Volume per atom of crystals of four elements: search for a set value

Task: among 14 crystals of four elements, find one with a volume per atom of 17.158 Å³ (tolerance 0.500 Å³). Method: MACE-MPA-0, in MACE, one candidate per run.

Known in advance, the mean atomic mass of every candidate:

| candidate | structure | mean atomic mass (u) |
|---|---|---|
| Ni3PtSi4Ge4 | I4/mmm | 65 |
| ScBSO2 | Cc | 24 |
| Mg2CdSnO4 | Imm2 | 43 |
| Sr2TiPbO6 | I4/m | 53 |
| CoNiSiGe | Pm | 55 |
| Ba3ZnP2S | P4/mmm | 82 |
| TiSnPb2O6 | Fm-3m | 68 |
| Mn2ZnIn8Cu | P422 | 96 |
| Li2WPbO6 | P4/m | 50 |
| NbSiSnC | P3m1 | 63 |
| K2TaRuO6 | Fm-3m | 46 |
| RbLiSO4 | P6_3 | 27 |
| Zn5Te2SeS2 | I-4m2 | 73 |
| Ga2In3As2P3 | R3m | 73 |

Among crystals of four elements, a higher mean atomic mass has mostly gone with a larger volume per atom in earlier results. The choice of candidate follows this trend. Run 1, RbLiSO4: 15.803 Å³. Too low. Next candidate, higher in mean atomic mass: K2TaRuO6 (46 u), with 12.668 Å³. With K2TaRuO6, the result moved away from the target. The rule of thumb fails here, so mean atomic mass is not the only factor. The search continues. Since the last result is too low, the next candidate has a higher mean atomic mass: NbSiSnC, at 63 u, giving 17.054 Å³. The target is 17.158 Å³, and this crystal meets it. Total: three runs.